Screening crystals of space group Pm that contain carbon by lattice parameter b

Which of 12 crystals of space group Pm that contain carbon has a lattice parameter b of 3.691 Å, within 0.040 Å? We calculate the lattice parameter b for one candidate at a time, using LDA in CP2K. For each candidate, the mean atomic mass is known in advance. The values are listed here.

```
candidate    mean atomic mass (u)
Si5Ge3C4                     33.9
Si7SnC8                      25.7
Si3Ge2CN8                    25.3
Si3C                         24.1
Si6GeC                       31.6
Si3Ge8Sn6C3                  70.7
Si3GeC2N8                    20.9
Si7PbC8                      31.2
SiGe8Sn6C5                   69.1
GePb6C                      166.0
ScNi6Te2C2                   61.5
Si3Sn2C3                     44.7
```

Among crystals of space group Pm that contain carbon, a higher mean atomic mass mostly goes with a larger lattice parameter b. This is known from earlier results. It guided my choice. For Si7SnC8, the first candidate, we get 3.106 Å. This is too low. So we pick a crystal with a higher mean atomic mass: Si3Ge8Sn6C3, with 70.7 u. It gives 3.885 Å. A linear estimate from the last two results gives a mean atomic mass of about 59.5 u. ScNi6Te2C2 is the closest of the remaining candidates, with 61.5 u. It gives 3.568 Å. A straight line through the last two results puts the target at a mean atomic mass of about 65.1 u. Of the crystals left, SiGe8Sn6C5 comes closest, at 69.1 u. It gives 3.706 Å. It meets the target within the tolerance. The search needed four runs to find this crystal.